Formation energy screening of crystals of space group Im-3 against a target value

Among 8 crystals of space group Im-3, one is sought whose formation energy equals -1.92 eV/atom to within 0.07 eV/atom. Calculations with PBE+U in VASP are made for a single candidate at a time.

Each candidate's mean atomic mass is known beforehand and is given in the table below.

```
candidate    mean atomic mass (u)
LiMn4Fe3O12                  29.3
CaMn4Cu3O12                  32.1
Gd12Fe6Sn                   123.2
MgTi4Co3O12                  29.2
SrCo3Rh4O12                  43.4
MnNi7O12                     32.9
ErMn3Ni4O12                  37.9
SrTi4Fe3O12                  31.9
```

For crystals of space group Im-3, previous results indicate that the formation energy is mostly higher where the mean atomic mass is higher, and the search makes use of this. Starting with SrTi4Fe3O12 gives a formation energy of -2.90 eV/atom. This is too low, so a crystal with a higher mean atomic mass comes next: SrCo3Rh4O12, whose mean atomic mass is 43.4 u. It gives -1.46 eV/atom. A straight line through the two most recent results gives an estimated mean atomic mass of 39.7 u for the target. ErMn3Ni4O12, whose mean atomic mass of 37.9 u is the nearest available, gives -1.72 eV/atom. With the value above the target, a candidate with a lower mean atomic mass is needed, and CaMn4Cu3O12 (32.1 u) gives -1.73 eV/atom. On the basis of the search rule and the values obtained, the required mean atomic mass lies between 31.9 u and 32.1 u. None of the candidates not yet calculated has a mean atomic mass in this interval, and the search therefore stops here. The nearest value obtained was -1.73 eV/atom, for CaMn4Cu3O12.